## Search for the biaxial strain in the (010) plane at which Co3Ni3As4P2 (Cm) reaches a set density

Using MACE with MACE-MPA-0, I determine at which biaxial strain in the (010) plane the density of Co3Ni3As4P2 (Cm) is 7.363 g/cm³, to within 0.007 g/cm³. The protocol allows runs at -0.8, 0, +0.8 and +1.6 % and at no other settings.

I start at +1.6 %. The result is 7.273 g/cm³.

So far the value is too low. It is known that stretching a crystal usually lowers its density. I therefore choose 0 % as the next setting and obtain 7.361 g/cm³. With this the target is met, and I close the search after two runs.